## Adjusting pressure to set the elastic constant C13 of TiO2 (I4_1/amd)

The aim was an elastic constant C13 of 163 GPa for TiO2 (I4_1/amd), with a tolerance of 1 GPa, reached by varying the pressure. All runs were done in Quantum ESPRESSO at the PBEsol level. Runs were available for 0, 2.5, 5 and 7.5 GPa, and only for these.

The first run, at 2.5 GPa, gave 156 GPa. The first value fell short of the target, and a second run at 7.5 GPa was needed to find the direction. It gave 167 GPa. A straight line through the last two runs reached the target at about 5.7 GPa. The nearest available setting was 5 GPa, which gave 161 GPa. No setting met the tolerance. The target of 163 GPa lay between the results for the neighbouring settings 5 GPa and 7.5 GPa, but neither was close enough. The closest was 5 GPa, with 161 GPa, and a straight line between the two results reached the target at about 5.8 GPa.